Selection of a crystal by formation energy from crystals of space group I4/mmm

Which of 10 crystals of space group I4/mmm has a formation energy of -1.0183 eV/atom, within 0.1000 eV/atom? The formation energy is calculated with MACE-MPA-0 in MACE 0.3.16, one candidate at a time. Previous calculations provide the following mean nearest-neighbour distance for the candidates.

```
candidate      mean nearest-neighbour distance (Å)
WMo2                                         2.735
InAu3Sb2                                     2.843
AlCd2Cu5                                     2.589
Ba4HfTi2SnO12                                2.198
YPd2Si2                                      2.546
V2WC3                                        2.058
Gd2BiO2                                      2.533
TaCo2W2                                      2.571
Pb4Sb2O                                      2.776
HfCr2N3                                      2.013
```

Earlier results for crystals of space group I4/mmm show that those with a larger mean nearest-neighbour distance mostly have a higher formation energy. This guides the choice of candidates.

The calculation for Ba4HfTi2SnO12 comes first and yields -3.0672 eV/atom. The result falls short of the target. Next comes WMo2, whose mean nearest-neighbour distance is larger at 2.735 Å. Result: -0.0010 eV/atom. Linear estimate from the last two results: a mean nearest-neighbour distance of about 2.557 Å. The closest remaining candidate is YPd2Si2, at 2.546 Å. Result: -0.9553 eV/atom. With this result inside the tolerance, the crystal is identified and the search is complete after three runs.